We determine the pressure for which the mean nearest-neighbour distance of Li (bcc) equals 2.832 Å within 0.009 Å, and we do so by running PBE calculations in CP2K. Only the settings 0, 1, 2 and 3 GPa are open to us for calculations.

The search starts at 2 GPa, where the result is 2.859 Å. The current value is too high, and pressure usually brings the atoms closer together. The next setting is therefore 3 GPa. It returns 2.816 Å. The target of 2.832 Å lies between the results for 2 GPa and 3 GPa, two neighbouring settings, but neither result falls within the tolerance. The closest is 3 GPa, with 2.816 Å. A straight line between the two results reaches the target at about 2.6 GPa.